Sought: the biaxial strain in the (010) plane that gives Al3CoNiCu (Pm) a density of 6.04 g/cm³ ± 0.01 g/cm³. Method: MACE-MPA-0. Program: MACE 0.3.16. Calculations are available only at -2.25, -1.5, -0.75 and 0 %.

The first run, at 0 %, gives 5.96 g/cm³. The result is too low. The next setting, -0.75 %, was taken on the side indicated by the fact that stretching a crystal usually lowers its density. It gave 5.99 g/cm³.

By a linear estimate from the two latest runs, the target lies at about -2.00 %. The run is made at -2.25 %, the nearest possible setting, and gives 6.04 g/cm³. This meets the target within the tolerance. No further runs were made.